At which biaxial strain in the (001) plane does the density of Ga2BAs2P (Imm2) come to 4.76 g/cm³, within 0.01 g/cm³? Calculations with HSE06 in VASP answer this. No values are stored for settings other than 0, +1, +2 and +3 %.

At 0 %, the starting run gives 4.94 g/cm³. So far the result is too high, and stretching a crystal usually lowers its density. This points to +1 % as the next setting. It gives 4.88 g/cm³. Drawing a straight line through the last two results puts the target near +3.0 %. The closest setting on offer, +3 %, gives 4.76 g/cm³. With the target of 4.76 g/cm³ met within the tolerance, the search ends.